Which of these 8 crystals that contain palladium has a maximum atomic spin moment of 2.7 μB, within 0.1 μB? We find out by calculating one candidate after another with PBEsol in FLEUR MaX-R8.1.

Here is the density of states near the Fermi level of each candidate, known from earlier calculations:

| candidate | structure | DOS within 0.2 eV of the Fermi level (states/eV per atom) |
|---|---|---|
| Fe3Pd | Cu3Au type | 1.07 |
| FeCoNiPd | Pmmm | 0.73 |
| FeCoPd | P3m1 | 1.19 |
| Ni6PdPt | P4/mmm | 1.59 |
| Co2PdPt | Pmmm | 1.16 |
| FeCo2Pd3 | Pmm2 | 1.00 |
| Ni3Pd | Cu3Au type | 1.60 |
| CoNiPd2 | Pmmm | 1.19 |

In earlier results for crystals that contain palladium, density of states near the Fermi level and maximum atomic spin moment mostly move in opposite directions: a higher density of states near the Fermi level, a smaller maximum atomic spin moment. That tells us where to look.

1. Starting with Ni3Pd, we get a maximum atomic spin moment of 0.7 μB.
2. Below target. Next is FeCo2Pd3, with a lower density of states near the Fermi level of 1.00 states/eV per atom. Result: 3.0 μB.
3. Join the last two results with a straight line and the target falls at a density of states near the Fermi level near 1.08 states/eV per atom. We take Fe3Pd, with 1.07 states/eV per atom, and get 2.7 μB.

That matches the target of 2.7 μB, so this crystal is the one, found after three runs.